The task was to identify, among 12 crystals that contain titanium, a crystal with a mean nearest-neighbour distance of 2.110 Å ± 0.030 Å. I calculated candidates one by one using PBE in CP2K 2026.2. The table below lists the mean atomic mass of each candidate, which was already known.

```
candidate   structure  mean atomic mass (u)
Ti2TaNbSi8       Amm2                    50
HfTi6TaSi8       Pmm2                    54
BaSrTiSnO6       Pmmm                    49
Ti2CO            R-3m                    31
Zr2HfTiS8       I-42m                    55
BaTi2O5            C2                    39
TiAlSi           Fdd2                    34
TiO2         I4_1/amd                    27
Ti3Al3Ru2        Pmm2                    53
TiNbSi4        I4/mmm                    42
ZrTiNb2Si4       Pmm2                    55
Ti2NbCN2         Immm                    38
```

To choose among the candidates, I rely on earlier results for crystals that contain titanium, which show that those with a higher mean atomic mass mostly have a larger mean nearest-neighbour distance. Starting candidate: BaSrTiSnO6, result 2.181 Å. Since the value exceeds the target, I took TiNbSi4, whose mean atomic mass is lower at 42 u. The result was 2.584 Å. Contrary to the rule of thumb, TiNbSi4 lies further from the target. The mean atomic mass is evidently not all that counts, and I went on with further candidates. Since the value exceeds the target, I took TiO2, whose mean atomic mass is lower at 27 u. The result was 1.948 Å. By a linear estimate from the last two results, the target corresponds to a mean atomic mass near 31 u. The closest candidate left is Ti2CO, at 31 u. It gave 2.130 Å. That matches the target of 2.110 Å within the tolerance, so this is the crystal I was after.